For Cu2HgGeS4 (I-42m), the volume per atom is to be brought to 20.32 Å³, within 0.03 Å³, by choice of biaxial strain in the (110) plane. Each run is a calculation with HSE06 in the unnamed plane-wave code. The calculations are restricted to the settings -1, -0.5, 0, +0.5 and +1 %.

The first run, at 0 %, gives 20.18 Å³.

The last result is too low, and stretching a crystal usually gives it more volume. Accordingly, +1 % is tried next. It yields 20.44 Å³.

A line through the last two points meets the target at about +0.54 %. The run at +0.5 %, the nearest setting, yields 20.31 Å³.

The deviation from the target 20.32 Å³ is within the tolerance. The search ends here.